Of 13 crystals that contain aluminium, which reaches a density of states near the Fermi level of 0.08 states/eV per atom (tolerance 0.01 states/eV per atom)? Each candidate is calculated in turn with r2SCAN+D4 in VASP 6.6.1. Known mean nearest-neighbour distance per candidate, taken from previous calculations:

<table>
<tr><th>candidate</th><th>structure</th><th>mean nearest-neighbour distance (Å)</th></tr>
<tr><td>AlB2PN2</td><td>P3m1</td><td>1.718</td></tr>
<tr><td>Al2Cu</td><td>antifluorite</td><td>2.473</td></tr>
<tr><td>AlAs</td><td>rock salt</td><td>2.618</td></tr>
<tr><td>Al3Cu</td><td>P4/mmm</td><td>2.624</td></tr>
<tr><td>AlGa4Sb3N2</td><td>R3m</td><td>2.259</td></tr>
<tr><td>Al4AsN3</td><td>Cm</td><td>1.965</td></tr>
<tr><td>Al4As3N</td><td>Amm2</td><td>2.181</td></tr>
<tr><td>BaAlCuH6</td><td>F-43m</td><td>1.914</td></tr>
<tr><td>BaAlAuH6</td><td>F-43m</td><td>1.950</td></tr>
<tr><td>AlGa4As3N2</td><td>R3m</td><td>2.164</td></tr>
<tr><td>AlSb</td><td>R-3m</td><td>2.797</td></tr>
<tr><td>Al3Cu</td><td>Cu3Au type</td><td>2.736</td></tr>
<tr><td>BaAl4</td><td>I4/mmm</td><td>2.856</td></tr>
</table>

For crystals that contain aluminium, mean nearest-neighbour distance and density of states near the Fermi level have mostly risen together in earlier results: a larger mean nearest-neighbour distance, a higher density of states near the Fermi level. Candidates are picked accordingly.

Starting with Al2Cu, the density of states near the Fermi level comes out as 0.27 states/eV per atom. The result is too high. The next candidate is BaAlCuH6, with a smaller mean nearest-neighbour distance of 1.914 Å. It gives 0.07 states/eV per atom. This crystal meets the target within tolerance, found after two runs. End of search.